Take KSrCO3F (P-6m2). Which strain along [0001] under uniaxial stress gives it a minimum direct gap of 4.088 eV, to within 0.007 eV? We'll find out by running PBE+D3(BJ)-ATM in the unnamed code. Runs are possible at 0, +1.5, +3 and +4.5 %. That's the full list.

We start at 0 %. That gives 4.184 eV.

The first run used the extreme setting. Its value came out too high. That leaves one direction. We try +3 % and get 4.087 eV.

That is close enough to 4.088 eV. The search is done after two runs.

Interpolating between runs, exactly 4.088 eV would come at roughly +2.97 %.